## NbVW2 (P2/m): strain along [010] under uniaxial stress needed for a given transverse strain

Target: transverse strain of 0.852 % for NbVW2 (P2/m), within 0.080 %. Setting to vary: strain along [010] under uniaxial stress. Calculations with PBE in the unnamed plane-wave code. We can compute at -2.4, -1.2, +1.2 and +2.4 % and at no other settings.

At +2.4 % the value is −0.830 %. The result is too low. From physics, a crystal that is stretched in one direction usually shrinks across it. So the search goes to −1.2 %. It gives 0.431 %. By a straight line through the last two points, the target lies at about −2.4 %. The run at −2.4 %, the closest setting available, gives 0.869 %. Result at −2.4 % is 0.869 %. That meets 0.852 %. Stopping here.